You want to know which of 14 crystals of three elements comes to a minimum direct gap of 2.1 eV, give or take 0.1 eV. I work through them one at a time with r2SCAN in the unnamed plane-wave code. Before these calculations, PBEsol serves to relax the crystal structures. For each candidate, the mean atomic mass is already known. The table gives it.

| candidate | structure | mean atomic mass (u) |
|---|---|---|
| SnSiO4 | C2/m | 35.1 |
| Sc4InN5 | C2/m | 36.5 |
| HfWO5 | Amm2 | 63.2 |
| Zr4SeO7 | Pmm2 | 46.3 |
| Zr4SO7 | Pmm2 | 42.4 |
| Zr4TeO7 | Pmm2 | 50.4 |
| Pb4SeS3 | R-3m | 125.5 |
| SbPO4 | P2_1/m | 36.1 |
| Ga3AlAs4 | R3m | 67.0 |
| Si6Ge7Sn | C2 | 56.8 |
| NbAlO4 | P-4m2 | 30.6 |
| ZnCdO2 | P3m1 | 52.4 |
| Si3Ge3N8 | Pm | 29.6 |
| WTeO6 | R-3 | 50.9 |

Among crystals of three elements, a higher mean atomic mass mostly goes with a smaller minimum direct gap, according to earlier results. That guides which candidate I try.

The first candidate is HfWO5, with a minimum direct gap of 0.4 eV. Since the result lies below the target, I pick SnSiO4, whose mean atomic mass is lower at 35.1 u. It gives 3.4 eV. A straight line through the last two results puts the target at a mean atomic mass of about 47.3 u. Of the crystals left, Zr4SeO7 comes nearest (46.3 u), and it gives 1.5 eV. A linear estimate places the target at a mean atomic mass near 42.8 u. Among the remaining crystals, Zr4SO7 with 42.4 u is closest. It gives 2.1 eV. This lies within the tolerance, so the search ends with this crystal after four runs.